Search for the pressure that gives MgAg (CsCl type) the wanted lattice parameter a

For MgAg (CsCl type), the pressure was sought at which the calculated lattice parameter a equals 3.2718 Å within 0.0090 Å. All runs used PET-OMat-S in UPET. Runs are restricted to 0, 4, 8, 12 and 16 GPa.

The first run, at 0 GPa, gives 3.3339 Å. Given that pressure usually shortens the lattice parameters, and that the value so far is too high, the next setting is 8 GPa. It gives 3.2230 Å. Joining the last two runs by a straight line gives an estimate of about 4.5 GPa, and the closest setting that can be used, 4 GPa, gives 3.2716 Å. Since this is within the tolerance, no further runs are needed, and the search is complete after three runs.